### Finding the biaxial strain in the (100) plane that gives NiPt3Si4 (Pm) a chosen mean nearest-neighbour distance

At which biaxial strain in the (100) plane does the mean nearest-neighbour distance of NiPt3Si4 (Pm) come to 2.408 Å, within 0.001 Å? We answer this with SevenNet-0 calculations in SevenNet. We can run the calculation at 0, +1, +2 and +3 %, and at no other setting.

At 0 %, the first run yields 2.400 Å. The value so far is too low. We know that stretching a crystal usually moves its atoms apart. The next setting is therefore +2 %. It gives 2.415 Å.

A straight line through the last two runs reaches the target at about +1.1 %. The nearest available setting is +1 %. It gives 2.408 Å. The target of 2.408 Å is met within the tolerance. The search stops here.